The aim is to find the pressure at which ZnO (rock salt) has a Grüneisen parameter of 1.774, to within 0.020. The runs use PBEsol in VASP. Keep in mind that runs are restricted to 0, 3, 6 and 12 GPa.

A first run at 0 GPa comes out at 2.121. We started at the end of the range, and the result came out too high. That leaves settings on one side only. Next is 3 GPa, which gives 2.013. The linear estimate from the last two runs is about 9.6 GPa. The closest available setting is 12 GPa, and it gives 1.782. This meets the target, and we stop.